The task is to find the biaxial strain in its plane at which HfSeS (single layer) has a mean nearest-neighbour distance of 2.5879 Å. A deviation of 0.0008 Å is allowed. Each run is a calculation with PET-MAD-S 1.6, done in UPET. Calculations are available only at -1, -0.5, 0, +0.5 and +1 %.

We start at -1 %. The result is 2.5802 Å. We have a value that is too low. It is known that stretching a crystal usually moves its atoms apart. This points to -0.5 % as the next setting. That run gives 2.5842 Å.

Draw a straight line through the last two results. It meets the target near -0.04 %. We run at 0 %, the closest setting. The result is 2.5881 Å. Done. The setting 0 % gives 2.5881 Å, which meets the target of 2.5879 Å.

All runs so far are collected in the following table, in order.

```
strain (%),mean nearest-neighbour distance (Å)
-1,2.5802
-0.5,2.5842
0,2.5881
```